**Finding the biaxial strain in the (001) plane that gives NaIn (Fd-3m) a chosen volume per atom**

Goal: find the biaxial strain in the (001) plane at which the volume per atom of NaIn (Fd-3m) equals 25.851 Å³ to within 0.030 Å³. Method: PBE calculations in GPAW. Only the following settings can be used in a run: -1.2, 0, +1.2 and +2.4 %.

Run 1 is at 0 % and gives 25.666 Å³.

At this point the result is too low. It is known that stretching a crystal usually gives it more volume. Applying this, the next setting is +2.4 %, and the run gives 26.078 Å³.

A straight line through the last two runs reaches the target at about +1.1 %. The nearest available setting is +1.2 %, and it gives 25.852 Å³.

The value is close enough to the target of 25.851 Å³, so no further run is needed.